# TaCuS2 (P6_3mc): matching a target mean nearest-neighbour distance by adjusting the biaxial strain in the (0001) plane

Our aim is a mean nearest-neighbour distance of 2.3249 Å for TaCuS2 (P6_3mc), within 0.0008 Å. The setting to vary is the biaxial strain in the (0001) plane, and each run is a PBE calculation in VASP. Runs can be done at -3, -1.5, 0, +1.5 and +3 %, but not at any setting in between or beyond.

The search begins at 0 %, with a result of 2.3142 Å.

Physics helps here: stretching a crystal usually moves its atoms apart. As the current value is too low, we move to +3 %. The result is 2.3244 Å. This lies within the tolerance, and we stop here after two runs.